The task is to find the pressure at which the lattice parameter a of K2GaBO4 (F-43m) reaches 7.45 Å, within 0.01 Å. r2SCAN calculations in the unnamed code provide the answer. The setup permits calculations at 0, 2.5, 5 and 7.5 GPa and at no other settings.

A first calculation at 0 GPa returns 7.55 Å. The current result is too high, and pressure usually shortens the lattice parameters. The search therefore tries 2.5 GPa next and obtains 7.50 Å. From the last two runs, a linear estimate gives about 5.0 GPa. The closest setting is 5 GPa, and it gives 7.45 Å. The result lies within the tolerance, which ends the search after three runs.